Task: find the share of Se replaced by Te at which the lattice parameter b of Pt2SnSe4S2 (single layer) reaches 11.159 Å, within 0.030 Å. Each trial is an r2SCAN calculation in GPAW 26.7.0. The settings that can be run are 0, 25, 50, 75 and 100 %, and nothing in between.

The search begins at 75 %, which gives 11.444 Å. This is too high, and a single run does not show which way to go, so a second run is made at 100 %. It gives 11.579 Å.

The last two runs, joined by a straight line, point to about 22 %. At 25 %, the nearest setting available, the result is 11.174 Å. The target of 11.159 Å is now met within the tolerance, and the search is complete.